Here we search for the thickness of a film with (11-20) faces that brings the mean nearest-neighbour distance of SiC (R-3m) to 1.7093 Å within 0.0040 Å, using PBE in GPAW 26.7.0. Only 4.6, 7.7, 10.8 and 13.9 Å can be chosen as settings for a run.

The first run, at 7.7 Å, gives 1.6925 Å. The result falls short of the target. To see which way to go, we make a second run at 13.9 Å, giving 1.7199 Å.

We now know the target falls between the results at 7.7 Å and 13.9 Å. At 10.8 Å, a setting between them, we get 1.7088 Å. Since this lies within the tolerance, we stop here.